# Minimum optical phonon frequency of crystals of space group P3m1 that contain phosphorus: screening for a target value

One candidate at a time, PBEsol calculations in Quantum ESPRESSO 7.5 are used to find which of 9 crystals of space group P3m1 that contain phosphorus reaches a minimum optical phonon frequency of 120 cm⁻¹, to within 2 cm⁻¹. The table below lists the bulk modulus for each candidate, as obtained in earlier calculations.

| candidate | bulk modulus (GPa) |
|---|---|
| AlBP2 | 108.40 |
| AlBSbP | 90.95 |
| AlGeP | 79.67 |
| In3SbAsP | 52.31 |
| Al2AsP | 79.16 |
| Al4AsP3 | 82.77 |
| AlB2SbP2 | 105.64 |
| AlGaTlP3 | 73.81 |
| Ga3P2N | 98.85 |

Earlier results for crystals of space group P3m1 that contain phosphorus show that those with a higher bulk modulus mostly have a higher minimum optical phonon frequency. This trend, which holds for crystals of space group P3m1 that contain phosphorus, was used to guide the choice. Starting with AlGaTlP3, a minimum optical phonon frequency of 44 cm⁻¹ is obtained. Too low. Next is AlBP2, whose bulk modulus is higher (108.40 GPa). Result: 120 cm⁻¹. With this result the search ends, since this crystal is the one being looked for.